Finding the biaxial strain in the (0001) plane that gives ZnCdHgS3 (P3m1) a chosen band gap

The task: find the biaxial strain in the (0001) plane at which ZnCdHgS3 (P3m1) has a band gap of 0.416 eV, within 0.005 eV. We calculate with WC in FLEUR. The structures come from an earlier relaxation with PBEsol. Runs are available at -3.6, -2.4, -1.2 and 0 % and at no other setting, so the answer must be one of these.

At -3.6 %, our first run yields 0.310 eV.

Our first choice is the setting at one end of the range, and the result is too low. Only one side is left to search. We continue with -2.4 %, which gives 0.364 eV.

A linear estimate from the last two runs points to about -1.2 %. We run at -1.2 %, the closest setting we have, and get 0.399 eV.

We are moving toward the target, but too slowly. A run further on, at 0 %, gives 0.415 eV.

The result matches 0.416 eV within the tolerance, which ends the search.